Choosing the biaxial strain in the (110) plane that gives CdS (zinc blende) a target band gap

For CdS (zinc blende), we look for the biaxial strain in the (110) plane at which the band gap comes to 1.975 eV, allowing a deviation of 0.009 eV. Each run uses HSE06@PBE in GPAW. Structural relaxation was not part of these runs: it had been done before with PBEsol. Calculations are available only at the following settings: 0, +0.75, +1.5 and +2.25 %.

To start, we try 0 %, which gives 2.038 eV.

Our first choice was an extreme setting, and it produced a value that is too high. Only one side of the range is left to search. Running +1.5 % gives 1.918 eV.

Fitting a straight line to the last two results puts the target at roughly +0.79 %. Running at +0.75 %, the nearest setting, gives 1.981 eV.

We have reached the target of 1.975 eV within the tolerance, so we stop.